### Thickness of a film with (100) faces and the surface energy of PdPtSi2 (Pmn2_1): locating a target value

Find the thickness of a film with (100) faces for which the surface energy of PdPtSi2 (Pmn2_1) equals 1.687 J/m², within 0.001 J/m². The calculations use PBEsol and run in Quantum ESPRESSO. The runs can be done at 3.5, 5.3, 7.1 and 8.8 Å. No other settings are possible.

The first run is at 5.3 Å. It gives 1.651 J/m².

The value falls short of the target. A second point is needed to see the trend. At 7.1 Å we get 1.687 J/m². The target of 1.687 J/m² is reached within the tolerance. The search ends after two runs.